For KMg4As2P (P4/mmm), we look for the pressure that gives a mean nearest-neighbour distance of 2.696 Å within 0.003 Å. Each run is a calculation with HSE06 in VASP. Runs are available at 0, 1, 2, 3 and 4 GPa and at no other settings.

The run at 0 GPa serves as a starting point and gives 2.757 Å. It is known that pressure usually brings the atoms closer together. With the present value too high, the search therefore continues with 2 GPa, and the result is 2.722 Å.

The result approached the target but did not reach it. The next run, at 4 GPa, gives 2.695 Å. Since this is within the tolerance, the search is complete. By interpolation, the setting giving exactly 2.696 Å is about 3.93 GPa.